Picking one of the crystals of space group P2_1/m by its formation energy

Among 10 crystals of space group P2_1/m, one with a formation energy of −0.8122 eV/atom is wanted. Results within 0.0500 eV/atom count as a match. The formation energy comes from AM05 calculations in SIESTA, done for one candidate after another. The following table gives the mean atomic mass of each candidate, which is already known.

| candidate | mean atomic mass (u) |
|---|---|
| KBrO3 | 33.4 |
| CoPtSiGe | 88.7 |
| CsPH2O4 | 28.7 |
| KClO3 | 24.5 |
| NiPtSiGe | 88.6 |
| Zr2TaNbN4 | 64.0 |
| RbPH2O4 | 22.8 |
| NiCu2Sn | 76.1 |
| KIO3 | 42.8 |
| PdPtSiGe | 100.6 |

Among crystals of space group P2_1/m, a higher mean atomic mass mostly goes with a higher formation energy. This is known from earlier results. It helps us choose the next candidate. The first crystal to be calculated is NiCu2Sn. It gives −0.0441 eV/atom. The last result is above the target. So I looked for a lower mean atomic mass. KIO3 has a mean atomic mass of 42.8 u and gives −0.8091 eV/atom. The target of −0.8122 eV/atom is met within the tolerance. The search over crystals took two runs.